The task is to find which of 12 crystals that contain copper has a volume per atom of 12.4 Å³, within 0.5 Å³. The volume per atom is calculated for one candidate at a time, with SevenNet-l3i5+D3(BJ) in SevenNet.

The mean atomic mass needs no calculation here. The known values are listed below.

| candidate | structure | mean atomic mass (u) |
|---|---|---|
| CuInS2 | I-42d | 61 |
| InCuP2Se6 | P-31c | 71 |
| TlCu2BSe4 | I-4 | 82 |
| AlCuO2 | P6_3/mmc | 31 |
| ScAlCu2O4 | P-3m1 | 33 |
| CuAgCl2 | P3m1 | 61 |
| LaCuSeO | P4/nmm | 74 |
| CuBiSCl2 | Cmcm | 75 |
| CuAgI2 | P3m1 | 106 |
| AlGaCu2O4 | P2/m | 36 |
| AlInCu2Se4 | I-4 | 73 |
| GaInCu2O4 | P-6m2 | 47 |

Earlier results cover crystals that contain copper. In them, a larger volume per atom usually accompanies a higher mean atomic mass. That trend guides which candidate comes next.

AlGaCu2O4 is calculated first. Its volume per atom is 10.5 Å³.

Too low. The next pick is GaInCu2O4, whose mean atomic mass is higher, at 47 u. The result is 12.5 Å³.

This is the crystal sought. The search is complete.